Among 14 crystals that contain germanium, one with a minimum direct gap of 2.70 eV, within 0.10 eV, is sought. Calculations with MS2 in VASP 6.6.1 are run one candidate at a time. Earlier calculations report the volume per atom for all candidates. The values are collected in the following table.

| candidate | structure | volume per atom (Å³) |
|---|---|---|
| Si3Ge | Pmc2_1 | 20.451 |
| Ge3SnO8 | Immm | 10.202 |
| SiGe4 | I-4m2 | 22.339 |
| TiGeO3 | Amm2 | 12.019 |
| SiGe2SnO8 | C2/m | 9.663 |
| Li2MoGeO6 | R-3 | 9.523 |
| HfGeO4 | Cmmm | 10.985 |
| SiGe | wurtzite | 21.412 |
| Cs2PtGe2 | P-3m1 | 45.044 |
| Si2GeO6 | C2 | 13.013 |
| HfSi2GeO8 | I-4m2 | 10.058 |
| Si7GeSn2 | Imm2 | 22.890 |
| Ba2HfGeO6 | P4/mmm | 13.263 |
| TiGe | zinc blende | 24.586 |

We choose candidates using a trend in earlier results for crystals that contain germanium. In these, the minimum direct gap is mostly smaller when the volume per atom is larger. The search begins with TiGe. Its minimum direct gap is 0.24 eV. Since the value is too low, we move to a smaller volume per atom. The candidate is Li2MoGeO6 (9.523 Å³), which gives 2.74 eV. The result is close enough to the target of 2.70 eV. This crystal is the answer, found after two runs.